For TiAlNi2 (Heusler), we search for the biaxial strain in the (001) plane that brings the in-plane stress to -0.8 GPa, accepting any result within 0.2 GPa. All runs use MACE-MPA-0 in MACE 0.3.16. Runs are available at -1.6, -0.8, +0.8 and +1.6 % and at no other settings.

A first calculation at -1.6 % returns -1.7 GPa. The value obtained so far is too low. Since more stretching needs more tensile stress, the next run uses -0.8 %, which gives -0.9 GPa. The result is close enough to the target of -0.8 GPa, and no further runs are needed.